The question is which of 15 crystals of space group I-42m has a minimum direct gap of 2.8 eV, within 0.1 eV. I calculate the minimum direct gap with PBE in Quantum ESPRESSO 7.5, one candidate at a time.

The table below lists the formation energy of each candidate from earlier calculations.

\begin{tabular}{lr}
\hline
candidate & formation energy (eV/atom) \\
\hline
BaZrAl2O6 & -2.86 \\
LiMn2InTe4 & -0.40 \\
LaAl2BiO6 & -2.65 \\
CaIn2Se4 & -0.88 \\
RbZr2InO6 & -2.53 \\
NaLaSn2O6 & -2.06 \\
ZrHf3O8 & -3.45 \\
NaMn2InTe4 & -0.36 \\
ScAlIn2N4 & -0.67 \\
CaZrAl2O6 & -3.01 \\
TiTl2CdTe4 & -0.44 \\
BaZr2SnO6 & -2.82 \\
ScTi2AuO6 & -2.39 \\
Li2Cu2SnS4 & -0.50 \\
Li2TiCu2S4 & -0.93 \\
\hline
\end{tabular}

Earlier results for crystals of space group I-42m show that those with a higher formation energy mostly have a smaller minimum direct gap. This relation guides the choice among the candidates.

The first calculation, for LiMn2InTe4, gives a minimum direct gap of 1.5 eV. That is too low, so the next candidate should have a lower formation energy. I chose ScTi2AuO6, whose formation energy is -2.39 eV/atom. It gives 1.1 eV. With ScTi2AuO6 the result moved away from the target. So formation energy alone does not settle it, and I continue. Since the result is below the target, I picked a crystal with a lower formation energy: ZrHf3O8, at -3.45 eV/atom. It gives 4.6 eV. A straight line through the last two points gives a target formation energy of roughly -2.90 eV/atom. Among those left, BaZrAl2O6 is closest at -2.86 eV/atom, and its result is 3.0 eV. From the last two runs, a straight line reaches the target at a formation energy of about -2.79 eV/atom. I took BaZr2SnO6 (-2.82 eV/atom), the nearest one left, and got 2.8 eV. That matches the target of 2.8 eV, and the search ends after five runs.